Goal: a longitudinal speed of sound of 4.151 km/s, within 0.100 km/s, among 10 crystals that contain germanium. The longitudinal speed of sound comes from SevenNet-l3i5 calculations in SevenNet, one candidate at a time.

Each candidate's mean atomic mass is already available and appears in the table below.

\begin{tabular}{lrr}
\hline
candidate & structure & mean atomic mass (u) \\
\hline
ZnCu2GeTe4 & Aem2 & 96.9 \\
PbGeO3 & R3c & 65.6 \\
Hf2Co4Si3Ge & Amm2 & 75.0 \\
Mg4SiGe2SnO12 & P1 & 29.1 \\
Sr2SiGeO6 & Pmma & 37.2 \\
HfTiSiGeO8 & I-4m2 & 37.9 \\
NbWSi2Ge2 & C2/m & 79.7 \\
Si7Ge & Pmm2 & 33.7 \\
Hf2SiGeO8 & Immm & 48.8 \\
ZnCdGeSnO6 & R3 & 46.5 \\
\hline
\end{tabular}

Earlier results for crystals that contain germanium show that those with a higher mean atomic mass mostly have a lower longitudinal speed of sound. This guides the choice of the next candidate. First candidate: HfTiSiGeO8, with a longitudinal speed of sound of 7.643 km/s. Since the value is too high, a higher mean atomic mass is needed. ZnCu2GeTe4 has 96.9 u and gives 3.398 km/s. A straight line through the last two results puts the target at a mean atomic mass of about 86.4 u. Of those left, NbWSi2Ge2 comes nearest (79.7 u). It gives 5.901 km/s. Summary after three runs: the search found no crystal. With 4.151 km/s as the target, the search rule and the results in hand place the wanted mean atomic mass between 79.7 u and 96.9 u, and no remaining candidate has a value there. The closest result was 3.398 km/s, for ZnCu2GeTe4.